The aim here is to find the biaxial strain in the (100) plane at which the minimum direct gap of Pb2SeS (P4/mmm) equals 0.637 eV to within 0.005 eV. The calculations use HSE06 as implemented in VASP. The crystal structures used in these calculations had previously been relaxed with PBEsol. Calculations are available only at -0.75, 0, +0.75 and +1.5 %.

Beginning at +1.5 %, the calculation returns 0.665 eV. A value that is too high at the extreme setting of the range leaves only one direction open. The search continued with +0.75 % and obtained 0.650 eV. A straight line through the last two runs reaches the target at about +0.10 %. The nearest available setting is 0 %, which gives 0.627 eV. Between 0 % and +0.75 % no further setting is available, and neither of their results lies within the tolerance of the target value. The target, 0.637 eV, would be reached at about +0.33 % on a straight line between them. The closest result is that of 0 %, 0.627 eV.